## The biaxial strain in the (111) plane at which AlN (zinc blende) attains a given volume per atom

The question is at which biaxial strain in the (111) plane the volume per atom of AlN (zinc blende) reaches 10.75 Å³, within 0.02 Å³. Calculations with PBEsol in VASP answer it. Runs could be performed at 0, +0.75, +1.5 and +2.25 % and at no other settings.

The initial run at 0 % yields 10.49 Å³.

The result is too low, and because stretching a crystal usually gives it more volume, the search moves to +1.5 %, where the value is 10.74 Å³.

This is close enough to the target, and two runs suffice.